The task was to find the biaxial strain in the (001) plane that brought the volume per atom of AlGaBiAs (I2_12_12_1) to 27.602 Å³, within 0.060 Å³. Calculations were done with r2SCAN in VASP 6.6.1. Only the settings -2, -1, 0, +1 and +2 % were accessible to the calculations.

The first run, at 0 %, gave 27.017 Å³. The result so far was too low. It is known that stretching a crystal usually gives it more volume, so +1 % was chosen next and gave 27.300 Å³.

From a straight line through the last two points, the target lay at about +2.1 %. The run at +2 %, the nearest setting, gave 27.578 Å³. This was within the tolerance, and the search ended after three runs.